We look for the pressure at which LiCu4As2P (P4/mmm) has a density of states near the Fermi level of 0.306 states/eV per atom, within 0.008 states/eV per atom. The runs use PBEsol in VASP. Runs can be carried out at 0, 4, 8, 12 and 16 GPa and at no other setting.

The first run, at 4 GPa, gives 0.447 states/eV per atom. The value lies above the target. With only one run, the direction is unknown, so 12 GPa is tried next. It yields 0.303 states/eV per atom. The result lies within the tolerance, and the search stops here, after two runs. Interpolation places exactly 0.306 states/eV per atom at roughly 11.83 GPa.